Setting the density of Si4GeSn3 (Cm) by biaxial strain in the (001) plane

We need the biaxial strain in the (001) plane that brings the density of Si4GeSn3 (Cm) to 4.680 g/cm³, within 0.010 g/cm³. Runs are made with LDA in CP2K 2026.2. Results can be obtained only for -4.5, -3, -1.5 and 0 %.

Start at 0 %. Result: 4.601 g/cm³. The last result was too low. The next step follows because stretching a crystal usually lowers its density. It is -1.5 %, which gives 4.686 g/cm³. This is within the tolerance. The search ends after two runs.